The target was a band gap of 0.83 eV for As2Se3 (C2/m), with a tolerance of 0.01 eV, and the setting to find was the number of layers. All runs used SCAN in VASP. The geometries came from an earlier relaxation with PBE+D3(BJ). The calculations could only be run at 1, 2, 3 and 4 layers.

The starting point was 1 layer, and the run there gave 0.95 eV.

The result from the first run, made at an end setting, was too high. Because no setting existed past that end, the search could only continue in one direction, and 3 layers gave 0.83 eV.

That was within the tolerance of the target, so the search stopped there.